One candidate at a time, calculations with PET-MAD-S 1.6 in UPET 0.3.1 determine the maximum zone-centre phonon frequency without LO shift until one of 14 crystals that contain chlorine gives 266.43 cm⁻¹ within 10.00 cm⁻¹.

The following table gives the mean nearest-neighbour distance of each candidate from earlier calculations.

\begin{tabular}{lr}
\hline
candidate & mean nearest-neighbour distance (Å) \\
\hline
CdCu6Cl8 (Fm-3m) & 2.5557 \\
CuBiCl4 (R-3m) & 2.4299 \\
RbCl (rock salt) & 3.3066 \\
CaSbCl (Fmmm) & 2.8268 \\
Cs3Tl2Cl5 (P4/mmm) & 3.4515 \\
Pb2NCl (R-3m) & 2.7332 \\
GaCuPCl (R3m) & 2.2840 \\
Hf2Pb2P3Cl3 (P-6m2) & 2.7175 \\
Sr4Cl5F3 (P-43m) & 2.8487 \\
SrHfCl2 (P-3m1) & 2.8197 \\
K2MgCl2F2 (I4/mmm) & 2.2451 \\
LiBiPCl (Pmn2\_1) & 2.5465 \\
CsScCl4 (P4\_2/nmc) & 2.5466 \\
LiAgCl2 (P4/mmm) & 2.7119 \\
\hline
\end{tabular}

In earlier results for crystals that contain chlorine, the maximum zone-centre phonon frequency without LO shift is mostly lower when the mean nearest-neighbour distance is larger. The candidates are chosen with this in mind. Pb2NCl comes first and gives 377.44 cm⁻¹. Since the value lies above the target, the search picks Sr4Cl5F3, whose mean nearest-neighbour distance of 2.8487 Å is larger. It gives 247.73 cm⁻¹. A straight line through the last two results puts the target at a mean nearest-neighbour distance of about 2.8320 Å. Among the remaining candidates, CaSbCl comes nearest (2.8268 Å) and gives 257.65 cm⁻¹. This crystal meets the target of 266.43 cm⁻¹, so no further candidate follows.